Among 13 crystals that contain hafnium, we look for a maximum atomic spin moment of 1.578 μB within 0.100 μB, computing each candidate with r2SCAN in VASP.

For each candidate, the density of states near the Fermi level is known from earlier calculations. The table lists these values.

```
candidate,structure,DOS within 0.2 eV of the Fermi level (states/eV per atom)
HfCrC2,P4/mmm,0.5
HfTiCl6,Fm-3m,0.6
Sr2HfCrO6,Fm-3m,0.4
Hf4CrN5,I4/m,0.3
Hf3Cr3C4,P3m1,0.2
HfTiCrN3,Imm2,0.3
HfRu3,Cu3Au type,1.0
HfCo3,Cu3Au type,1.0
HfTiBr6,Fm-3m,0.6
HfFe2,cubic Laves,0.5
Hf2ZnCuO6,R3,0.4
BaHfFe2O6,P4/mmm,0.4
HfVC,P3m1,0.6
```

Among crystals that contain hafnium, a higher density of states near the Fermi level has mostly gone together with a smaller maximum atomic spin moment in earlier results, and the search makes use of this.

For HfCrC2, the first candidate, we obtain a maximum atomic spin moment of 2.432 μB. Since the result is too high, we go to a higher density of states near the Fermi level: HfTiCl6, at 0.6 states/eV per atom, gives 1.509 μB. The result lies within the tolerance. We take this crystal as the answer and end the search.